### Search over share of Pt replaced by Al for a target density in ThPt3 (P6_3/mmc)

The task is to find the share of Pt replaced by Al at which the density of ThPt3 (P6_3/mmc) reaches 9.757 g/cm³, within 0.600 g/cm³, using MACE-MPA-0 calculations in MACE 0.3.16. Only the settings 0, 33.3, 66.7, 83.3 and 100 % were available for the runs.

A first run is made at 33.3 % and gives 13.256 g/cm³. A second run at 66.7 % is needed, because the value is too high and one point alone does not show the direction. It gives 9.877 g/cm³. With this value inside the tolerance, the search stops after two runs.